This search runs through 10 crystals that contain yttrium, one MACE-MPA-0 calculation in MACE 0.3.16 at a time, until a Young's modulus of 71 GPa, within 6 GPa, turns up.

Earlier work has calculated the volume per atom for all candidates. The table lists them.

```
candidate     structure  volume per atom (Å³)
LuYSc2Ta4O16         C2                 11.84
YTaSiGe          Pmc2_1                 18.54
Y2Mg3Sb4          P-43m                 35.89
CaY2CrO6            R-3                 13.06
YGaN2                Cm                 14.77
Y2CuAgO4          P-6m2                 16.56
Li2YScS4           C2/m                 19.27
YAlGaInO6            R3                 11.12
Y2Te2Se           P-6m2                 36.62
LuY3O6               R3                 14.59
```

Earlier data on crystals that contain yttrium suggest that the volume per atom and the Young's modulus move apart: a larger volume per atom mostly comes with a lower Young's modulus. The choice of candidates follows this.

LuY3O6 goes first, with a Young's modulus of 167 GPa.

Too high. We turn to Y2Mg3Sb4, whose volume per atom is larger at 35.89 Å³, and obtain 15 GPa.

Since the value lies below the target, we choose Li2YScS4 for its smaller volume per atom, 19.27 Å³. Its result is 73 GPa.

This is the crystal the search is after, found after three runs.